For SiH5CBrN2Cl2 (Pmm2), we look for the pressure that gives a band gap of 0.972 eV (within 0.020 eV). Calculations with LDA in CP2K will tell us. Keep in mind where the structures come from. They were relaxed earlier with rev-vdW-DF2. The answer must come from the settings we can actually run. Those are 0, 0.5, 1, 1.5 and 2 GPa, and only those.

First try: 0 GPa. This gives 1.129 eV.

The first run sat at the edge of the available settings. Its result was too high, so every remaining candidate lies on one side. We try 1 GPa and get 0.977 eV. This is close enough to the target of 0.972 eV. We stop here.